We have 12 crystals that contain hafnium and want the one whose formation energy is -1.094 eV/atom, within 0.100 eV/atom. Each candidate gets its own r2SCAN calculation in GPAW, one after another.

From earlier calculations we already know the volume per atom of each candidate, which is listed here:

```
candidate             volume per atom (Å³)
SrHfO3 (I4/mcm)                       13.7
ZrHfTiO6 (P3m1)                       10.3
Hf2Sn2SeS7 (Cm)                       23.9
HfZn3AlGa2 (C2/m)                     17.8
KHf2InO6 (P4/mmm)                     13.5
HfNbGe2 (R-3m)                        18.9
HfSiSe (P4/nmm)                       18.1
Hf2TiSnPb4O12 (I4mm)                  13.8
Ba3HfSn2O9 (P4/mmm)                   14.3
HfP2 (P6/mmm)                         16.1
Hf3Cu4Ge2 (P-62m)                     15.5
HfTaC2 (P4/mmm)                       11.8
```

For crystals that contain hafnium, earlier results show that the volume per atom and the formation energy mostly rise together, with a larger volume per atom going along with a higher formation energy, and that guides the search.

Our first pick is KHf2InO6. It comes out at -2.687 eV/atom.

We're below the target, so we pick HfSiSe, whose volume per atom of 18.1 Å³ is larger. That gives -1.101 eV/atom.

So the search stops here, since this crystal is the one we were after, found after two runs.